We looked for a crystal among 16 crystals that contain scandium whose effective hole mass is 0.28 mₑ, with a tolerance of 0.05 mₑ. Each candidate was calculated in turn with PBEsol in CP2K 2026.2. The structures we used were relaxed beforehand with a different method, r2SCAN. Earlier calculations give us the band gap of each candidate, listed in the following table.

| candidate | structure | band gap (eV) |
|---|---|---|
| Sc2AlBiO6 | R3 | 2.66 |
| ScIn5N6 | R3 | 0.54 |
| ScInB2S6 | R-3 | 1.16 |
| KScSn2O6 | Amm2 | 1.12 |
| LuScB2S6 | R-3 | 1.53 |
| Lu2ScAlO6 | C2/m | 3.79 |
| LuScO3 | R3 | 4.28 |
| ScAlO3 | R3m | 3.94 |
| Ca2ScNbO6 | P4/mmm | 1.35 |
| Y2Sc3Al2InN8 | Pmm2 | 0.57 |
| ScNbO4 | P-4m2 | 1.78 |
| Sc2AlGaO6 | R3 | 4.29 |
| Sc3In2N5 | R3m | 1.00 |
| LaScO3 | C2/m | 2.90 |
| LaScGa2O6 | I-42m | 3.11 |
| ScAlO3 | Imma | 3.45 |

Our choice was guided by earlier results for crystals that contain scandium, where those with a larger band gap mostly also have a larger effective hole mass.

For Lu2ScAlO6, our first candidate, we get an effective hole mass of 1.21 mₑ.

The result is too high. Sc2AlBiO6, with a band gap of 2.66 eV, is a candidate with a smaller band gap, and it gives 5.48 mₑ.

With Sc2AlBiO6 the value moved the wrong way, even though the rule of thumb said otherwise. The band gap alone does not settle it, so we went on. Since the value lies above the target, the search picks ScIn5N6, whose band gap of 0.54 eV is smaller. It gives 0.28 mₑ.

That is close enough, so this is the one.